### The density of Sc2GaN3 (C2/m) as a function of strain along [100] under uniaxial stress

We want to find the strain along [100] under uniaxial stress at which the density of Sc2GaN3 (C2/m) comes to 5.30 g/cm³, to within 0.01 g/cm³, and use PET-MAD-S 1.6 calculations in UPET for this purpose. The calculations can only be run at the following settings: -3, -2, -1 and 0 %.

At 0 %, the starting point, the result is 5.21 g/cm³.

Our current result is too low. We know from physics that stretching a crystal usually lowers its density. This points to -2 % as the next setting, and the calculation gives 5.27 g/cm³.

The linear estimate from the last two runs is about -3.0 %. The nearest available setting is -3 %, and there the value is 5.30 g/cm³.

This agrees with the target within the tolerance, which concludes the search.